Search over 13 crystals of space group R3m that contain carbon for a mean nearest-neighbour distance of 2.3537 Å, within 0.0200 Å. One MACE-MPA-0 calculation per candidate, run in MACE 0.3.16.

Candidates with their known mean atomic mass:

| candidate | mean atomic mass (u) |
|---|---|
| ZrVSiC | 45.57 |
| ZrHf4PC4 | 88.42 |
| Si6GeC7 | 23.23 |
| Hf2InC | 120.95 |
| ZrHfC2 | 73.43 |
| HfTa2NbC4 | 85.17 |
| TiVSiC | 34.73 |
| HfVSiC | 67.38 |
| TiV2Si2C5 | 26.60 |
| Ga2CO | 41.86 |
| TaMoCN | 75.73 |
| Ti4VCN4 | 31.04 |
| Si2C3 | 18.44 |

Earlier results for crystals of space group R3m that contain carbon show that those with a higher mean atomic mass mostly have a larger mean nearest-neighbour distance. This guides the choice of the next candidate.

1. Starting with ZrHfC2: 2.1739 Å.
2. Too low, so a crystal with a higher mean atomic mass is next: ZrHf4PC4 (mean atomic mass 88.42 u). It gives 2.3404 Å.

This crystal matches the target within the tolerance, which ends the search after two runs.